# Adjustment of strain along [111] under uniaxial stress for a prescribed transverse strain of CaO (rock salt)

At which strain along [111] under uniaxial stress does the transverse strain of CaO (rock salt) reach 0.204 %, within 0.040 %? This is determined by calculations with PBEsol in VASP 6.6.1. No settings other than -1.6, -0.8, +0.8 and +1.6 % were considered in the calculations.

The value obtained in the first run, at +1.6 %, is −0.349 %. The next run used +0.8 %, which gave −0.179 %. This setting was chosen on the side indicated by physics, since a crystal that is stretched in one direction usually shrinks across it and the preceding value was too low. A straight line through the last two runs reaches the target at about −1.00 %. The nearest available setting is −0.8 %, which gives 0.186 %. The target 0.204 % is thereby reached within the tolerance, and no further runs were made.